Target minimum optical phonon frequency among crystals of three elements

The aim was to find which of 9 crystals of three elements had a minimum optical phonon frequency of 92 cm⁻¹, within 3 cm⁻¹. The minimum optical phonon frequency was calculated for one candidate at a time with PBEsol in VASP. For each candidate the bulk modulus was known from earlier calculations, as listed in the following table.

| candidate | structure | bulk modulus (GPa) |
|---|---|---|
| TiGaNi2 | Heusler | 186.07 |
| BaAgSb | P6_3/mmc | 45.61 |
| PbTiO3 | P4mm | 81.14 |
| Ga2BP3 | I-4m2 | 104.90 |
| CdPbTe2 | R-3m | 49.96 |
| GaInSe2 | Pmn2_1 | 34.81 |
| Co2WMo | Cmmm | 295.68 |
| Cr2AsP | Pmn2_1 | 194.82 |
| CuAgPt2 | P4/mmm | 205.41 |

Previous results for crystals of three elements indicated that the minimum optical phonon frequency mostly rose with the bulk modulus, those with a higher bulk modulus having a higher minimum optical phonon frequency. The search followed this.

The calculation for Cr2AsP, taken first, gave 160 cm⁻¹. Too high, so the search moved to a lower bulk modulus, choosing GaInSe2 at 34.81 GPa. It gave 41 cm⁻¹. By a straight line through the last two points, the target lay at a bulk modulus of about 103.39 GPa. Among the remaining candidates Ga2BP3 was nearest (104.90 GPa) and gave 94 cm⁻¹. This one fell within the tolerance and was taken as the result of the search for 92 cm⁻¹.